Search over strain along [0001] under uniaxial stress for a target mean nearest-neighbour distance of Zn2TeS (R3m)

At which strain along [0001] under uniaxial stress does the mean nearest-neighbour distance of Zn2TeS (R3m) come to 2.449 Å? The tolerance is 0.001 Å. Runs are done with Stillinger-Weber in LAMMPS. Calculations can be done for 0, +0.75, +1.5 and +2.25 % and for no other settings.

The first run is at 0 %. It gives 2.440 Å.

The value so far is too low. It is known that stretching a crystal usually moves its atoms apart. So the next setting is +1.5 %. It gives 2.449 Å. The target was 2.449 Å. This result is within the tolerance. No further runs are needed.